We look for the pressure that brings the change in volume per atom of YScO3 (R-3c) to -1.0 %, to within 0.1 %, with MACE-MPA-0 calculations run in MACE 0.3.16. You can run the calculation at 1.5, 3, 4.5 and 6 GPa, but at no other setting.

We start at 6 GPa and obtain -3.8 %. Since the first run, at an extreme setting, came out too low, the search can only move in one direction. 4.5 GPa is next and yields -2.9 %. From a straight line through the last two points, the target lies at about 1.3 GPa. At 1.5 GPa, the nearest available setting, the run gives -1.0 %. The result is close enough to -1.0 %, and the search ends here.